The question is at which biaxial strain in its plane the film height of PtPI (single layer) reaches 3.04 Å, within 0.01 Å. Calculations with PBE in GPAW answer it. The set of accessible settings is limited to 0, +1, +2 and +4 %.

Run 1: +2 %. Result: 3.00 Å. The value is too low. A single run cannot show the direction. So a second run is made at 0 %, giving 3.09 Å. By a straight line through the last two points, the target lies near +1.1 %. +1 % is the nearest setting available. It yields 3.04 Å. This value is within the tolerance around the target of 3.04 Å. The search is complete after three runs.